**The biaxial strain in the (001) plane at which HfTiCN (P4/mmm) reaches a chosen density**

At which biaxial strain in the (001) plane does the density of HfTiCN (P4/mmm) come to 9.57 g/cm³, within 0.02 g/cm³? This is determined here with WC calculations carried out in Quantum ESPRESSO. Runs can be carried out only at 0, +0.75, +1.5 and +2.25 %, so the answer has to be found among these settings.

The initial run is made at 0 % and gives 9.68 g/cm³. So far the value is too high. Since stretching a crystal usually lowers its density, the next setting should lie on the side that corrects this, and +0.75 % was chosen. It gave 9.56 g/cm³. This is close enough to the target to end the search, which took two runs in total. If the results are interpolated, the setting for exactly 9.57 g/cm³ comes out at roughly +0.688 %.